Worked exercise: using LDA in CP2K 2026.2, determine the biaxial strain in the (001) plane for which the in-plane stress of TiSnPb2O6 (Pmm2) equals 1.6 GPa to within 0.3 GPa. The settings at which a run can be made are -1.5, -0.75, +0.75 and +1.5 %, and none besides.

A first calculation at -1.5 % yields -1.9 GPa. As the current value is too low and more stretching needs more tensile stress, the search moves to -0.75 %. This gives -1.4 GPa. Not far enough yet, although the direction is right. A run further on, at +0.75 %, returns 1.6 GPa. This meets the target of 1.6 GPa within the tolerance, and the search ends after three runs.